## Finding the biaxial strain in the (010) plane at which TiSi3O8 (C2/m) reaches a target band gap

The aim is to find the biaxial strain in the (010) plane at which TiSi3O8 (C2/m) has a band gap of 1.692 eV, within 0.007 eV. Each run is an LDA calculation in CP2K 2026.2. All calculations start from structures previously relaxed with PBE. Runs are possible at 0, +0.75, +1.5 and +2.25 % only.

A first calculation at +1.5 % yields 1.649 eV.

Since one run cannot show the direction, and the value is below the target, the next run is at +2.25 %. It yields 1.696 eV.

This matches the target within tolerance. Two runs in total.

Between the runs, an interpolation puts exactly 1.692 eV at about +2.186 %.